Strain along [001] under uniaxial stress required for a given band gap of InP (zinc blende)

For InP (zinc blende), the strain along [001] under uniaxial stress is varied until the calculated band gap equals 0.59 eV within 0.01 eV. All runs use PBE in Elk. Prior to these calculations, all structures were relaxed with PBEsol. Only the following settings can be evaluated: 0, +0.8, +1.6 and +2.4 %.

At 0 %, the initial run gives 0.65 eV. The opening run was placed at the end of the range and returned a value above the target. This leaves candidate settings on one side only. The run at +0.8 % follows and yields 0.62 eV.

From a straight line through the previous two points, the target should be reached at roughly +1.60 %. The next run, at +1.6 %, gives 0.59 eV. The result agrees with the target of 0.59 eV within the tolerance, so no further runs are needed.